### Matching a required volume per atom within a set of crystals that contain silicon

Which of 11 crystals that contain silicon has a volume per atom of 20.695 Å³, within 0.300 Å³? Candidates were calculated one at a time using Tersoff in LAMMPS 22 Jul 2025.

The table below gives the known mean atomic mass for every candidate.

```
candidate,mean atomic mass (u)
SiGe4 (C2/m),64
Si7C (P3m1),26
SiGe7 (P-4m2),67
Si5Ge (Cm),36
SiGe3 (R-3m),61
Si6Ge (R3m),34
SiO2 (P2_1),20
Si7Ge (P-43m),34
Si3Ge (Pmm2),39
SiC3 (Cm),16
Si13Ge (R3m),31
```

The choice was guided by earlier results for crystals that contain silicon, among which a higher mean atomic mass mostly went with a larger volume per atom.

A first calculation for SiO2 returned 15.708 Å³. With the result too low, the search moved to a higher mean atomic mass: Si3Ge (39 u), which gave 20.642 Å³. The result met the target of 20.695 Å³ within the tolerance, so this was the crystal being sought.